Locating a wanted transverse speed of sound among crystals of space group Fm-3m that contain oxygen

This section seeks, among 11 crystals of space group Fm-3m that contain oxygen, a crystal whose transverse speed of sound equals 4.089 km/s to within 0.050 km/s, with each candidate calculated in turn using LDA as implemented in VASP 6.6.1.

For each of the candidates, the volume per atom is known from previous calculations, as summarised in the table that follows.

\begin{tabular}{lr}
\hline
candidate & volume per atom (Å³) \\
\hline
Ba2TiSnO6 & 13.0 \\
SrTi2PbO6 & 11.6 \\
Ba2ZrPbO6 & 14.7 \\
Ba6GeSnO2 & 29.6 \\
BaLaFe2O6 & 11.1 \\
SrCaTi2O6 & 11.3 \\
LiHf2BiO6 & 13.1 \\
Sr2ZrSnO6 & 13.4 \\
BaSrHf2O6 & 13.7 \\
Ba2ZrSnO6 & 14.1 \\
SrTi2SnO6 & 11.6 \\
\hline
\end{tabular}

Previous results for crystals of space group Fm-3m that contain oxygen suggest an opposing trend: where the volume per atom is larger, the transverse speed of sound is mostly lower, and the search draws on this.

1. The first candidate is SrCaTi2O6, and its transverse speed of sound is calculated to be 5.085 km/s.
2. The result lies above the target, so the next candidate should have a larger volume per atom. This is Ba2ZrPbO6, whose volume per atom is 14.7 Å³, and it yields 3.329 km/s.
3. A linear estimate based on the last two results suggests a volume per atom of about 13.2 Å³. Of the remaining crystals, LiHf2BiO6 (13.1 Å³) lies nearest to this, and its result is 3.199 km/s.
4. The outcome for LiHf2BiO6 goes against the rule of thumb, since it lies further from the target, and so the volume per atom cannot be all that matters. The search carries on. With the value too low, the next choice is SrTi2PbO6, which has a smaller volume per atom of 11.6 Å³ and gives 4.059 km/s.

This is accordingly the crystal that the search set out to find.